The pressure is sought at which VGaGe2 (R3m) has a lattice parameter c of 28.16 Å (tolerance 0.02 Å). Runs are done with LDA in CP2K. Calculations are restricted to the settings 0, 1, 2 and 3 GPa.

The initial calculation is made at 3 GPa and returns 27.90 Å. The result so far is too low, and pressure usually shortens the lattice parameters. On that basis the search continues with 2 GPa, which returns 28.03 Å. A straight line through the two latest points meets the target near 1.0 GPa, so 1 GPa is chosen. Result: 28.16 Å. That meets the target of 28.16 Å within the set tolerance, so no further runs are needed.